Which of 17 crystals of space group I4mm has a minimum direct gap of 3.878 eV, within 0.100 eV? The minimum direct gap was calculated for one candidate at a time with PBE in VASP.

The table below gives, for each candidate, the formation energy obtained in earlier calculations.

```json
[
  {"candidate": "ScBiTeO2", "formation energy (eV/atom)": -1.789},
  {"candidate": "LaScPbO4", "formation energy (eV/atom)": -2.764},
  {"candidate": "WSiO5", "formation energy (eV/atom)": -2.189},
  {"candidate": "CaLaInO4", "formation energy (eV/atom)": -2.475},
  {"candidate": "SrMgTi2O6", "formation energy (eV/atom)": -2.965},
  {"candidate": "ScAlInN3", "formation energy (eV/atom)": -0.782},
  {"candidate": "CdSnO2", "formation energy (eV/atom)": -1.187},
  {"candidate": "La3LuCl4O4", "formation energy (eV/atom)": -3.122},
  {"candidate": "YScAlN3", "formation energy (eV/atom)": -1.388},
  {"candidate": "Sn2Pb3Te3Se2", "formation energy (eV/atom)": -0.397},
  {"candidate": "Sr2CaHf2O7", "formation energy (eV/atom)": -3.260},
  {"candidate": "WGeO5", "formation energy (eV/atom)": -1.728},
  {"candidate": "YSc3In3N7", "formation energy (eV/atom)": -0.893},
  {"candidate": "SrCaTiO4", "formation energy (eV/atom)": -3.062},
  {"candidate": "BaLaInO4", "formation energy (eV/atom)": -2.464},
  {"candidate": "Sr2CaZr2O7", "formation energy (eV/atom)": -3.173},
  {"candidate": "SrLaInO4", "formation energy (eV/atom)": -2.497}
]
```

Among crystals of space group I4mm, a higher formation energy has in earlier results mostly gone together with a smaller minimum direct gap, and the search makes use of this. A first calculation on BaLaInO4 yields 3.379 eV. As the result falls short of the target, the search moves to a lower formation energy. The next candidate, LaScPbO4 (-2.764 eV/atom), yields 2.122 eV. The result for LaScPbO4 does not follow the expected trend and moves away from the target. The formation energy is therefore only a partial guide, and further candidates are considered. As the result falls short of the target, the search moves to a lower formation energy. The next candidate, Sr2CaHf2O7 (-3.260 eV/atom), yields 3.881 eV. This is the crystal that was looked for, and the search concludes after three runs.